Calculations with LDA in VASP are used to determine the biaxial strain in the (001) plane at which NaSrTa2O6 (Cmmm) attains a volume per atom of 12.06 Å³, to within 0.04 Å³. Only the settings -2, -1, 0, +1 and +2 % are open to calculation, which means that the value in question has to be located within this fixed set.

We begin at 0 %, where the calculation gives 12.27 Å³. It is known that stretching a crystal usually gives it more volume. With the current value too high, this fixes the side on which the search must continue, and the run with −2 % returned 11.90 Å³. Taking the last two results as lying on a straight line gives an estimate of about −1.1 % for the target. The closest setting available is −1 %, where the calculation gives 12.08 Å³. The value is within the tolerance, so the search stops at this point.